Which biaxial strain in the (110) plane gives RbZnF3 (cubic perovskite) a mean nearest-neighbour distance of 2.2073 Å, within 0.0008 Å? This is determined with PBEsol in Quantum ESPRESSO. The settings open to calculation are -1, 0, +1 and +2 %, and no others.

The search starts at 0 %, with a result of 2.2221 Å.

So far the result is too high, and because stretching a crystal usually moves its atoms apart, the search moves to -1 %: 2.2074 Å. The result is within the tolerance, and the search stops.